### Finding the pressure that gives TaN (P-62m) a chosen volume per atom

Here the pressure serves as the setting to be tuned. The goal is a volume per atom of 11.204 Å³ for TaN (P-62m), within 0.020 Å³, as calculated with SevenNet-l3i5 in SevenNet. The search is restricted to 0, 3, 6 and 9 GPa, since runs are possible at these settings alone.

Starting at 0 GPa, the calculation returns 11.573 Å³. It is known that pressure lowers the volume per atom. With the current value too high, this fixes the side on which the next setting lies. The run at 3 GPa gave 11.447 Å³. A straight line through the last two runs reaches the target at about 8.8 GPa. The nearest available setting is 9 GPa, which gives 11.213 Å³. This value is within the tolerance. The search ends after three runs.

The table that follows records each run in the sequence in which it was performed.

\begin{tabular}{lr}
\hline
pressure (GPa) & volume per atom (Å³) \\
\hline
0 & 11.573 \\
3 & 11.447 \\
9 & 11.213 \\
\hline
\end{tabular}